A target volume per atom of 28.585 Å³ for CdPbTeSe (R3m), within 0.020 Å³, is approached by varying the biaxial strain in the (0001) plane, with each run computed using PET-MAD-S 1.6 in UPET. The accessible settings were limited to -1.5, -1, -0.5 and 0 %, and no intermediate values were considered.

A value of 28.731 Å³ results from the initial calculation at 0 %. The current value was too high. Given that stretching a crystal usually gives it more volume, a run at -1 % was carried out, and 28.439 Å³ was found. The target is estimated at roughly -0.50 % by a straight line through the last two points. The calculation is performed at the nearest available setting, -0.5 %, giving 28.581 Å³. The tolerance is therefore satisfied, and the search was completed after three runs.